This search runs through 14 crystals that contain aluminium, one calculation at a time, until one has a density of 3.71 g/cm³, within 0.20 g/cm³. All calculations use PBEsol in VASP.

To guide the choice, the table below gives the mean atomic mass of each candidate, which is known in advance.

```
candidate        structure  mean atomic mass (u)
Al3Ga2In5Sb6As4         Pm                  91.2
TaMn2AlO6            Fm-3m                  41.4
Hf4AlGa3              Pmmm                 118.8
Al2Ga3InAsN5            P3                  43.6
AlMo                  Cmmm                  61.5
AlGaInP3                Pc                  50.7
Al3AsN2               Imm2                  30.6
AlInCu2O4            P-3m1                  41.6
AlFeCo3Pd3           P-4m2                  72.4
Al4Sb3As              P3m1                  68.5
Cr4AlGa             P4/nmm                  50.8
Al4CoNiIr2            I4mm                  76.2
Al2CoNi               P3m1                  42.9
Al3Ga3As2N4           Amm2                  41.3
```

Among crystals that contain aluminium, a higher mean atomic mass has mostly gone together with a higher density in earlier results, and the search makes use of this.

The calculation for Al4Sb3As, the first candidate, gives 4.11 g/cm³. Too high, so we move to a lower mean atomic mass. The choice is AlMo, whose mean atomic mass is 61.5 u, and its result is 6.83 g/cm³. Against expectation, the result for AlMo is further from the target than before. The mean atomic mass is only part of the story, and the search proceeds. To bring the value down toward the target, we take Al3AsN2, with a lower mean atomic mass of 30.6 u. Its result is 3.79 g/cm³. That result lies within the tolerance, which makes this crystal the one being sought. The search ends after three runs.